At what pressure does the lattice parameter a of SiC (P6_3mc) come to 3.0456 Å, within a tolerance of 0.0020 Å? This is settled by calculations at the PBEsol level in VASP 6.6.1. Calculations are, however, available only at 0, 4, 8 and 12 GPa, so the answer must be drawn from these settings alone.

A first calculation at 0 GPa produces 3.0797 Å. 4 GPa is the setting taken next. The reasoning is straightforward: the value is at present too high, and pressure usually shortens the lattice parameters. At 4 GPa the calculation gives 3.0619 Å. Taking the last two results to lie on a straight line gives an estimate of about 7.7 GPa, and the run is made at the nearest available setting, 8 GPa. It gives 3.0453 Å. This falls within the tolerance, and the search concludes after three runs.

A complete record of the runs, in the order made, is given in the table below.

```
pressure (GPa)   a (Å)
0               3.0797
4               3.0619
8               3.0453
```